Goal: a band gap of 1.17 eV for ZnPbTe2 (single layer), within 0.01 eV, set by biaxial strain in its plane. All runs are PBE calculations in VASP 6.6.1. The available settings are limited to -0.5, 0, +0.5 and +1 %. No other values can be run.

A first calculation at +1 % yields 0.97 eV. The opening run at the end of the available range fell short of the target. With one side excluded, 0 % is tried next. It gives 1.17 eV. This is close enough to 1.17 eV. The search is complete.